**A target formation energy among crystals of space group Cm**

The task is to identify which of 10 crystals of space group Cm reaches a formation energy of -1.564 eV/atom within 0.060 eV/atom. Calculations with PBEsol in VASP treat one candidate at a time.

The candidates and their known mean atomic mass are listed in the table below.

| candidate | mean atomic mass (u) |
|---|---|
| Y3Sc2InN6 | 46 |
| TaWMoSi6 | 70 |
| Cu2GeSe3 | 73 |
| CdPb4SeS4 | 115 |
| Nb2O5 | 38 |
| Ta2W3CN4 | 98 |
| In3Au2PdSn6 | 130 |
| NbVWS8 | 53 |
| Ga6Sb2As3P | 76 |
| YScIn2N4 | 52 |

Among crystals of space group Cm, a higher mean atomic mass mostly goes with a higher formation energy, according to earlier results. The search makes use of this. Starting with Cu2GeSe3, the formation energy is found to be -0.177 eV/atom. To bring the value down, the next candidate is Nb2O5, with a lower mean atomic mass of 38 u. Its result is -2.727 eV/atom. A linear estimate from the last two results puts the target near a mean atomic mass of 54 u. The nearest remaining candidate is NbVWS8 (53 u), which yields -0.410 eV/atom. The last two results, joined by a straight line, point to a mean atomic mass of about 46 u. Y3Sc2InN6, with 46 u, is the closest remaining candidate and gives -1.572 eV/atom. This crystal matches the target -1.564 eV/atom, so the search stops here after four runs.